The question was at which pressure the Fermi velocity of WMo (R-3m) comes to 6.99 ×10⁵ m/s, within 0.01 ×10⁵ m/s. We answered it with WC calculations in SIESTA. All structures were first relaxed with PBEsol, a method other than the one used here. Only the settings 0, 3, 6 and 12 GPa can be computed.

A first calculation at 0 GPa yielded 6.90 ×10⁵ m/s. The search began at an extreme setting. That run gave a value below the target. All remaining candidates therefore lie on one side. The next run, at 6 GPa, gives 6.98 ×10⁵ m/s. This lies within the tolerance of the target value. No further runs are needed.